The task is to identify, among 9 crystals of space group I-4m2 that contain selenium, a crystal whose density equals 3.8 g/cm³ within 0.2 g/cm³. Calculations are performed with PET-MAD-S 1.6 in UPET 0.3.1 for one candidate at a time.

The following table lists the mean atomic mass of each candidate, which is already known.

```
candidate	mean atomic mass (u)
Zn3Te2Se	88.4
Mg2Zn3SeS4	45.2
MgScSe2I	70.8
TlAuSe2	139.8
Mg4CdSe5	60.4
InGeBiSe4	101.8
Cd5TeSe4	100.6
Hg5TeSe4	144.6
In4Te2SeS	103.2
```

The choice of candidate follows a trend seen in earlier results for crystals of space group I-4m2 that contain selenium: where the mean atomic mass is higher, the density is mostly higher as well.

1. We begin with Mg2Zn3SeS4, and the calculation gives 3.5 g/cm³.
2. Because the last result is too low, we move to Mg4CdSe5, whose mean atomic mass of 60.4 u is higher. The calculation yields 3.7 g/cm³.

That agrees with the target of 3.8 g/cm³ closely enough, so this is the crystal in question, and the search stops.